We looked for a crystal among 11 films with (010) faces whose ionisation energy is 4.323 eV, with a tolerance of 0.060 eV. Each candidate was calculated in turn with PBEsol in VASP 6.6.1. For each candidate, the band gap is known from previous calculations:

| candidate | crystal structure | film | band gap (eV) |
|---|---|---|---|
| SnS(010) | Pnma | 6.0 Å | 0.67 |
| Li2ZnGeO4(010) | C2/m | 7.3 Å | 2.26 |
| MgCd3S4(010) | P2_1/m | 7.6 Å | 0.52 |
| Si4GeC(010) | Cm | 3.6 Å | 0.80 |
| HfSnO4(010) | Cmmm | 13.7 Å | 1.76 |
| Si3Ge(010) | Imm2 | 19.2 Å, H-capped | 0.42 |
| Li4SiGeO6(010) | Cm | 4.7 Å | 4.05 |
| TiSiN2O(010) | Cc | 5.8 Å | 1.97 |
| AlGa2As2P(010) | Imm2 | 4.0 Å | 1.60 |
| K2BiSbTe4(010) | C2/m | 6.7 Å | 0.59 |
| GeSnSb2Te3Se2(010) | Cm | 11.8 Å | 0.57 |

Among films with (010) faces, earlier results show that a higher ionisation energy is mostly found where the band gap is larger. This guided our choice. For Li4SiGeO6(010), our first candidate, we get an ionisation energy of 5.928 eV. The value is above the target, so we picked TiSiN2O(010), which has a smaller band gap (1.97 eV). Its result is 5.265 eV. Since this is too high, the next candidate should have a smaller band gap. We chose Si4GeC(010) (0.80 eV) and got 5.119 eV. This is too high, so next we tried a crystal with a smaller band gap: Si3Ge(010), whose band gap is 0.42 eV. It gives 4.330 eV. Since this is within the tolerance of the target, we can stop here.